Determination of the strain along [001] under uniaxial stress at which BP (zinc blende) reaches a target minimum direct gap

Target: minimum direct gap of BP (zinc blende) equal to 3.13 eV, tolerance 0.01 eV. Variable: strain along [001] under uniaxial stress. Method: GFN1-xTB. Program: tblite 0.8.0. Runs are available only at the following settings: 0, +0.8, +1.6 and +2.4 %.

Run 1, at 0 %: 3.18 eV.

The first run used a setting at one end of the available range and gave a value above the target. Only settings on one side remain. The next run uses +0.8 % and gives 3.13 eV.

The search is terminated: the tolerance is satisfied after two runs.